Using VASP 6.6.1 with PBEsol, we change the biaxial strain in the (11-20) plane for CaMg2BiP (P3m1) until its minimum direct gap lies within 0.020 eV of 0.481 eV. Runs can be done only at 0, +1.2, +2.4 and +3.6 %.

The run at +2.4 % comes first and returns 0.335 eV. Since one run cannot tell which way raises the value, the next run is at +1.2 %, giving 0.489 eV. That meets the target 0.481 eV within the tolerance. Search complete after two runs. Interpolation between runs puts the exact value of 0.481 eV at about +1.26 %.